The band gap of WS2 (single layer) depends on the biaxial strain in its plane. Target: 1.66 eV, tolerance 0.04 eV. Each run is a GFN1-xTB calculation in tblite. The run grid is fixed at -2, -1, 0, +1 and +2 %. Points between these settings cannot be run.

We begin at +1 % and get 1.94 eV. Above target. We try -1 % to learn which way to move. It gives 2.34 eV. A linear estimate puts the target near +2.4 %. The run at +2 %, the nearest available, gives 1.68 eV. This falls within the tolerance, and the search is done.